### A target minimum direct gap among crystals that contain arsenic

We look for a minimum direct gap of 6.1 eV, within 0.1 eV, among 14 crystals that contain arsenic. One crystal is calculated at a time. The method is SCAN, and the program is GPAW 26.7.0. Geometries were taken from a PBEsol relaxation done beforehand. The mean atomic masses of all candidates are known in advance. They are shown below.

| candidate | mean atomic mass (u) |
|---|---|
| Al2GaAs3 (P3m1) | 58 |
| Al2InSbAs2 (P3m1) | 73 |
| NaAsF6 (R-3) | 26 |
| Al2BAs2P (P3m1) | 41 |
| Al2SbAs (R3m) | 63 |
| Ga4Sb2AsP (Cm) | 79 |
| Al3SbAsP (P3m1) | 51 |
| Ga3AlAs4 (I-42m) | 67 |
| Al2BSbAs2 (Imm2) | 56 |
| AlGa2As2P (P3m1) | 58 |
| Al2BAs3 (P3m1) | 48 |
| Al2GaAsP2 (P3m1) | 43 |
| Mg3As2 (P-3m1) | 45 |
| GaInAs2 (P-4m2) | 84 |

Earlier results for crystals that contain arsenic show a trend. Those with a higher mean atomic mass mostly have a smaller minimum direct gap. This trend guides the choice of candidates.

1. First, Ga4Sb2AsP is calculated. It gives 0.4 eV.
2. The result is below the target. The next candidate should have a lower mean atomic mass. That is NaAsF6, at 26 u, which gives 6.2 eV.

This matches the target of 6.1 eV within the tolerance. The search ends with this crystal.